To find which of 15 crystals of space group Immm that contain bismuth reaches a formation energy of 0.091 eV/atom within 0.010 eV/atom, we ran PBE calculations in VASP 6.6.1, one candidate at a time. Each candidate's mean atomic mass was available before the search:

| candidate | mean atomic mass (u) |
|---|---|
| InAgBi2 | 160.16 |
| InNi2Bi | 110.30 |
| BiSbTe3 | 142.71 |
| Nd4Ho8Mn5Bi | 132.23 |
| NaCr4Bi12 | 161.10 |
| Zr12Mn5Bi | 87.69 |
| MgZr2TiBi2 | 112.10 |
| BiSbSe3 | 113.53 |
| AgAuBi2 | 180.70 |
| BaCr4Bi12 | 167.83 |
| SnBi2S3 | 105.48 |
| Nd4Ho8Co5Bi | 133.34 |
| CuAgBi2 | 147.34 |
| Pr12Mn5Bi | 120.81 |
| LuBi2N3 | 105.83 |

The choice followed earlier results for crystals of space group Immm that contain bismuth, in which a higher mean atomic mass was mostly accompanied by a higher formation energy.

The search began with MgZr2TiBi2. Its formation energy was -0.167 eV/atom.

This was too low, so a crystal with a higher mean atomic mass came next: BaCr4Bi12, whose mean atomic mass is 167.83 u. It gave 0.089 eV/atom.

So this was the crystal in question, found after two runs.